# Search among crystals of four elements for a target band gap

A band gap of 6.456 eV, to within 0.100 eV, is the aim of a search among 13 crystals of four elements. Candidates are calculated one at a time with ωB97X in VASP. The crystal structures had been relaxed beforehand with r2SCAN.

The table below gives the mean atomic mass, which is known beforehand for each candidate.

| candidate | structure | mean atomic mass (u) |
|---|---|---|
| Al2GaAg3O6 | C2/m | 45.3 |
| ZnHgSeS | R3m | 94.3 |
| CdCu2SiTe4 | Ama2 | 97.2 |
| ZnCdSeS | R3m | 72.2 |
| Al3B2As3P2 | R3m | 38.9 |
| LaYSc2O6 | P4/mmm | 41.4 |
| Al2GaAsP2 | P3m1 | 43.4 |
| TlAgHg2Te4 | I-42m | 153.0 |
| MgCu2SiS4 | I-42m | 38.5 |
| LaLu2YO6 | P4/mmm | 67.4 |
| Al2BAsP2 | P3m1 | 33.6 |
| Al2InAsP2 | P3m1 | 50.9 |
| Al3Ga2As3P2 | R3m | 50.7 |

The choice is guided by earlier results for crystals of four elements, in which those with a higher mean atomic mass mostly have a smaller band gap.

The search starts with LaYSc2O6, giving 8.872 eV. Since the target has been exceeded, CdCu2SiTe4 is chosen for its higher mean atomic mass of 97.2 u, and it gives 5.245 eV. A mean atomic mass of about 78.6 u is estimated for the target by a straight line through the last two points. ZnCdSeS, with 72.2 u, comes nearest and yields 6.547 eV. The target is met by this crystal, so no further candidates are examined.